The minimum direct gap of ZnCdP2S6 (single layer) is to be brought to 2.513 eV, within 0.020 eV, by adjusting the biaxial strain in its plane. Each run is a PBE calculation in GPAW 26.7.0. The settings open to calculation are restricted to -2, -1, 0, +1 and +2 %.

The search begins at 0 %, which gives 2.416 eV.

This is too low, and a single run cannot show which way to move, so a second run is made at +1 %. It gives 2.318 eV.

A linear estimate from the last two results places the target near -1.0 %. The closest setting that can be used is -1 %, which yields 2.509 eV.

This falls within the tolerance of the target, so the search ends.